In this exercise, the strain along [001] under uniaxial stress is varied until the band gap of ZrHf3O8 (Amm2) lies within 0.004 eV of 4.324 eV. The band gap is calculated with LDA in GPAW 26.7.0. Before these calculations, the structures had been relaxed with another method, PBEsol. The settings that can be run are 0, +1, +2 and +3 %, and nothing in between.

Starting at 0 %, the result is 4.287 eV. Since the starting setting was an extreme one and its result came out too low, the search can only move in one direction. Trying +1 % gives 4.325 eV.

That is close enough to 4.324 eV to lie within the tolerance, so the search stops after two runs. If one interpolates between the runs, 4.324 eV itself falls at about +0.97 %.